Identifying which of the crystals that contain silicon meets a set volume per atom

This search looked for a crystal among 11 crystals that contain silicon whose volume per atom was 11.15 Å³ to within 0.40 Å³. Each candidate was calculated separately with LDA in VASP 6.6.1.

For each candidate, the mean atomic mass was known beforehand:

```
candidate   structure  mean atomic mass (u)
Co7Si2Ge2        P3m1                  55.8
MgSiN2         Pna2_1                  20.1
Tl2PdSi2        P-3m1                 114.3
SiSe2       CdI2 type                  62.0
Sr4SiIBr3       P-43m                  82.8
TaSi             Cmmm                 104.5
ZrVSi2         P4/mmm                  49.6
NiRuSi2        Pmn2_1                  54.0
ZrTiSi4          Amm2                  41.9
Zr2HfNbSi4         Pm                  70.8
TiSi2C3         I-4m2                  23.3
```

Among crystals that contain silicon, a higher mean atomic mass had mostly gone with a larger volume per atom in earlier results, and the choice was guided by this.

1. The first candidate was ZrVSi2, with a volume per atom of 16.41 Å³.
2. Being too high, the value called for a crystal with a lower mean atomic mass. MgSiN2, at 20.1 u, was chosen and gave 10.44 Å³.
3. A straight line through the last two results gave about 23.6 u for the mean atomic mass at the target. The candidate left closest to this was TiSi2C3, at 23.3 u, and it gave 11.02 Å³.

This crystal was accepted as the one sought, which ended the search.